Here the question is which of 15 crystals that contain titanium gives a mean nearest-neighbour distance of 2.0089 Å. A deviation of 0.0300 Å is allowed. The mean nearest-neighbour distance is calculated candidate by candidate, using PBEsol in VASP. The table below shows the known mean atomic mass of each candidate.

\begin{tabular}{lr}
\hline
candidate & mean atomic mass (u) \\
\hline
TiNb3Co8 (P-4m2) & 66.50 \\
Ti4GaSn (P-6m2) & 63.32 \\
Hf3Ti4N7 (C2/m) & 58.93 \\
HfTiO4 (Pmn2\_1) & 48.39 \\
TiVO4 (P2\_1/c) & 27.13 \\
Ti3NbMoN5 (I4mm) & 40.25 \\
TiIrO4 (P2\_1/c) & 50.68 \\
Ti2VMo2N5 (I4mm) & 40.86 \\
Ti4Ni4SiGe3 (P-43m) & 56.02 \\
Ba2TiNbO6 (Fm-3m) & 51.14 \\
Ti4CN3 (P4/mmm) & 30.69 \\
TiTaNb2 (Pmmm) & 103.66 \\
Ti4AlGa3 (Pmmm) & 53.45 \\
Ti2MnFe9N3 (P-3m1) & 46.35 \\
Ti2O3 (P-3m1) & 28.75 \\
\hline
\end{tabular}

Among crystals that contain titanium, a higher mean atomic mass mostly goes with a larger mean nearest-neighbour distance. Earlier results show this. We use it to pick the next candidate.

The search begins with Ti4CN3. The mean nearest-neighbour distance is 2.1038 Å. The value is too high. The next crystal, TiVO4, has a lower mean atomic mass: 27.13 u. It gives 1.9055 Å. That is too low. So the next crystal should have a higher mean atomic mass. The choice is Ti2O3, with a mean atomic mass of 28.75 u. It gives 1.9896 Å. That is close enough to 2.0089 Å. So this crystal is the answer. It took three runs.